The aim is to find, among 12 crystals of space group Fm-3m, one with a volume per atom of 13.50 Å³, to within 1.00 Å³. The volume per atom is calculated with PBE in the unnamed plane-wave code, one candidate at a time.

The mean atomic mass of each candidate is already known and is listed below.

\begin{tabular}{lr}
\hline
candidate & mean atomic mass (u) \\
\hline
HfMoTe6 & 130 \\
Cs & 133 \\
La3Hf & 149 \\
CsRe3 & 173 \\
Al2Pt & 83 \\
Rb2TiNiC6N6 & 27 \\
W3Si & 145 \\
MoH6 & 15 \\
Ga2SnH6 & 29 \\
OsC6 & 37 \\
Ga2H3 & 28 \\
Ir & 192 \\
\hline
\end{tabular}

Earlier results for crystals of space group Fm-3m show that those with a higher mean atomic mass mostly have a larger volume per atom, which guides the choice.

First comes HfMoTe6. Its volume per atom is 40.98 Å³.

That is too high. The next candidate has a lower mean atomic mass: Al2Pt (83 u), which gives 17.52 Å³.

The last result is too high, so a crystal with a lower mean atomic mass comes next: OsC6, at 37 u. It gives 9.37 Å³.

Search closed without a match. On the results so far and the rule guiding the search, the wanted crystal should have a mean atomic mass between 37 u and 83 u, but none of the untried candidates falls within that range. The nearest result was that of Al2Pt, at 17.52 Å³.